Among 9 crystals of space group Cm, one is sought whose band gap equals 0.571 eV within 0.100 eV. The candidates are calculated one after the other with WC in SIESTA 5.4.2. Prior to the calculations, each crystal structure had been relaxed with PBEsol. The candidates are listed below together with their known mean atomic mass.

```
candidate   mean atomic mass (u)
Sc3AlGa2N6                  32.1
HfTi3O8                     37.5
Sc3AlB2N6                   22.3
GaAlAs2                     61.6
Sc2SiGeO7                   27.5
Ta2CrW3C6                   86.5
CdGe2SnN4                   54.1
LuScGa2O6                   45.5
Ta5NbAs2P4                 105.9
```

The choice is guided by earlier results for crystals of space group Cm: where the mean atomic mass is higher, the band gap mostly takes a smaller value. For Sc2SiGeO7, the first candidate, the calculation gives 4.419 eV. The result lies above the target. The next choice is therefore Ta5NbAs2P4, whose mean atomic mass of 105.9 u is higher. Its result is 0.000 eV. The last two results, joined by a straight line, point to a mean atomic mass of about 95.8 u. The nearest candidate left is Ta2CrW3C6 (86.5 u), which gives 0.000 eV. As the value falls short of the target, the next candidate should have a lower mean atomic mass. This is GaAlAs2, at 61.6 u, which gives 1.002 eV. Since the required mean atomic mass should lie between 61.6 u and 86.5 u, as the results and the guiding rule indicate, and since no untried candidate has a mean atomic mass in that interval, the search closes without a result. The closest value found was GaAlAs2's, 1.002 eV.